# Matching a target minimum direct gap in MgS (rock salt) through the pressure

Using PBE in the unnamed code, I searched for the pressure at which MgS (rock salt) has a minimum direct gap of 3.73 eV, within 0.02 eV. As for the grid, it covers -2, -1, 0, 0.3, 0.7, 1.5, 3, 5, 7.5 and 10 GPa and nothing in between, since no other settings could be run.

Starting at 0 GPa, the result is 3.60 eV. That is too low, and one run doesn't show which way to go, so the second run is at 3 GPa. It gives 3.90 eV.

Drawing a straight line through the last two points puts the target near 1.30 GPa. At 1.5 GPa, the closest setting available, the result is 3.76 eV. The target lies between the results at 0 GPa and 1.5 GPa, so the next run is at 0.7 GPa, in between. It gives 3.68 eV. Neither 0.7 GPa nor 1.5 GPa gets within tolerance, although 3.73 eV lies between their results and no setting sits between them. Best of the two is 1.5 GPa with 3.76 eV. Linear interpolation suggests the target corresponds to about 1.20 GPa.